**Finding the thickness of a film with (100) faces that gives NbP2 (C2/m) the right work function**

The aim here is to find the thickness of a film with (100) faces at which the work function of NbP2 (C2/m) reaches 4.04 eV, within 0.02 eV. Calculations with PBEsol in Quantum ESPRESSO 7.5 provide the answer. Runs are available at 3.9, 7.7, 11.6 and 15.4 Å and at no other settings.

At 11.6 Å, the opening run comes out at 3.74 eV. That is too low, but a single run does not reveal which way to go, so a second run follows at 3.9 Å. It gives 4.03 eV. That falls inside the tolerance, which brings the search to a close.